The task is to bring the density of Ta (bcc) to 17.48 g/cm³, within 0.03 g/cm³, by changing the pressure. Each run is a PBEsol calculation in ABINIT 10.8.3. Only a fixed set of settings can be used. These are 0, 2, 4, 6 and 8 GPa.

The first run, at 0 GPa, gives 16.99 g/cm³.
With the value too low, and knowing that pressure raises the density, we choose 4 GPa. This run gives 17.32 g/cm³.
A straight line through the last two runs reaches the target at about 5.9 GPa. The nearest available setting is 6 GPa. It gives 17.48 g/cm³.
The value matches 17.48 g/cm³ within the tolerance, and no further run is needed.